# Tuning the transverse strain of MgCd2HgTe4 (Cm) by strain along [001] under uniaxial stress

We want to find the strain along [001] under uniaxial stress at which MgCd2HgTe4 (Cm) has a transverse strain of -0.36 %, to within 0.08 %. The calculations are done with PBEsol in GPAW. No settings other than -2.4, -1.2, +1.2 and +2.4 % can be used for a run.

At -2.4 %, the first calculation gives 0.82 %.

Known from physics: a crystal that is stretched in one direction usually shrinks across it. With the current value too high, the search moves to +1.2 % and obtains -0.40 %.

With this, the target of -0.36 % is met within the tolerance, and the search stops.

By interpolation between the runs, the setting for exactly -0.36 % is about +1.08 %.